Here we look for the share of Hg replaced by Zn at which the lattice parameter a of Cd3Hg2Te4Se (I-4m2) equals 4.480 Å, within 0.007 Å, based on SevenNet-0 calculations in SevenNet 0.13.0. Runs are available only at the following settings: 0, 25, 50, 75 and 100 %.

The first run, at 25 %, gives 4.598 Å. The value is above the target, and a single run cannot tell the direction. A second run at 0 % gives 4.633 Å. Since the result moved away from the target, the next run is made at 50 %, on the opposite side. It yields 4.563 Å. That moved in the right direction, though not far enough. The next run, at 100 %, gives 4.485 Å. The result lies within the tolerance, and the search is finished.